# Biaxial strain in the (0001) plane and the volume per atom of HfSnSe3S (P3m1)

The search described here concerns the biaxial strain in the (0001) plane at which the volume per atom of HfSnSe3S (P3m1) attains 25.4 Å³, allowing a deviation of 0.1 Å³. It relies on calculations with PBE+D3(BJ), run in GPAW. The set of permitted settings comprises -3, -1.5, 0, +1.5 and +3 % and nothing beyond these.

The search begins at -1.5 %, where the result is 23.8 Å³. It is known that stretching a crystal usually gives it more volume. As the value at this stage is too low, the search proceeds to +1.5 %, which gives 24.9 Å³. A linear estimate based on the last two results places the target near +2.9 %. The run is therefore made at +3 %, the closest available setting, and yields 25.4 Å³. The target is thereby reached within the tolerance, and the search closes after three runs.

The following table summarizes all runs in the order in which they were performed.

| strain (%) | volume per atom (Å³) |
|---|---|
| -1.5 | 23.8 |
| 1.5 | 24.9 |
| 3 | 25.4 |